Here the lattice parameter c of Zn5Se2S3 (R3m) should come out at 47.02 Å, within 0.03 Å. The unknown is the pressure. We search for it with PBEsol runs in Quantum ESPRESSO. Runs are only possible at 0, 1, 2 and 3 GPa.

Run one, at 1 GPa, returns 47.23 Å.

The current value is too high. It is known that pressure usually shortens the lattice parameters. This points towards 2 GPa, which gives 47.04 Å. The result falls within the tolerance. No further runs are needed.